# Which biaxial strain in the (0001) plane gives ZnCdSeS (P3m1) the right band gap

So, for ZnCdSeS (P3m1): which biaxial strain in the (0001) plane brings its band gap to 0.761 eV, to within 0.010 eV? We'll work it out with PBE, using SIESTA 5.4.2. For the structures, we started from ones relaxed with PBEsol. Keep in mind that the choices are -3, -2, -1 and 0 %. We can't do a run at any other setting.

Our first run is at -1 %, and it comes out at 0.685 eV. The value is below the target, but one run doesn't tell us which way to move. At 0 % we get 0.765 eV.

This is close enough to 0.761 eV, within the tolerance, so the search is done after two runs. For the record, interpolation between the runs puts exactly 0.761 eV at about -0.05 %.